The aim is a density of 6.919 g/cm³ for Ni4Si3Ge (R3), within 0.006 g/cm³, and the setting to vary is the biaxial strain in the (0001) plane. Each run is a MACE-MPA-0 calculation in MACE. Keep in mind that the only settings I am able to compute are -1, -0.5, 0, +0.5 and +1 %.

My first calculation is at 0 %. It gives 6.976 g/cm³. The current result is too high. I use the fact that stretching a crystal usually lowers its density, so +1 % is the natural next step. It gives 6.919 g/cm³. That is within the tolerance, so I stop here.